Calculations with SevenNet-l3i5 in SevenNet 0.13.0 determine at which biaxial strain in the (001) plane the volume per atom of CdCu2SnTe2S2 (Fmm2) comes to 26.13 Å³ within 0.02 Å³. The available settings are limited to 0, +1, +2 and +3 %.

The first run, at 0 %, gives 25.99 Å³.

So far the result is too low. From physics, stretching a crystal usually gives it more volume. This points to +2 %, and the run gives 26.28 Å³.

A straight line through the last two runs reaches the target at about +1.0 %. The nearest available setting is +1 %, which gives 26.14 Å³.

The search therefore ends after three runs, since the result falls within the tolerance.